## Search among films that contain gallium for a given electron affinity

One candidate at a time, the electron affinity of 10 films that contain gallium is calculated with r2SCAN in VASP until one lies within 0.040 eV of 3.897 eV. Relaxation of the crystal structures had been done beforehand with PBEsol.

Listed below is the band gap of every candidate, as obtained in earlier calculations.

| candidate | crystal structure | film | band gap (eV) |
|---|---|---|---|
| Ga2In3As2P3(11-20) | R3m | 8.2 Å | 1.486 |
| GaIn4Sb5(100) | Imm2 | 9.1 Å | 0.904 |
| Ga2AsN(11-20) | P3m1 | 7.1 Å | 0.851 |
| GaInBiAs(11-20) | R3m | 6.6 Å | 0.260 |
| AlGaSbAs(11-20) | R3m | 8.3 Å | 1.047 |
| Ga2CS(11-20) | R3m | 10.5 Å | 1.307 |
| Y2AlGaN4(010) | Cm | 8.7 Å | 1.788 |
| Al5Ga2N7(110) | – | 11 Å, Ga at the surface | 2.885 |
| AlGaPN(11-20) | P3m1 | 8.7 Å | 1.136 |
| Ga2BSb2As(100) | Imm2 | 7.9 Å | 0.238 |

Earlier results for films that contain gallium show that those with a larger band gap mostly have a smaller electron affinity, and this guides the choice.

The first candidate is AlGaPN(11-20), with an electron affinity of 4.025 eV. With the result too high, Ga2CS(11-20) is chosen for its larger band gap of 1.307 eV. It yields 3.906 eV. Here the search stops, since this crystal meets the target within the tolerance.